The aim here is to find the pressure at which the maximum zone-centre phonon frequency without LO shift of Ca3BiN (Pm-3m) reaches 304.0 cm⁻¹ within 1.0 cm⁻¹, using PBEsol calculations in Quantum ESPRESSO 7.5. Runs are available at 0, 0.5, 1 and 2 GPa and at no other settings, which means the setting in question can only be one of these.

Starting at 0 GPa, the calculation gives 299.1 cm⁻¹.

With the first run placed at an extreme setting and its result too low, the remaining choices all lay on one side of it. The search therefore continued with 0.5 GPa, and the result there was 304.0 cm⁻¹.

Since the value is within the tolerance, the search ends at this run, having used two runs in total.